At which pressure does the density of NaScO2 (R-3m) come to 3.52 g/cm³, within 0.01 g/cm³? This is answered by PET-OMat-S calculations carried out in UPET. The settings available for runs are limited to 0, 2, 4 and 8 GPa.

Starting at 0 GPa, the result is 3.45 g/cm³. It is known that pressure raises the density. With the current value too low, 2 GPa was therefore chosen next, and 3.52 g/cm³ was obtained. Since the target is reached within the tolerance, the search is complete.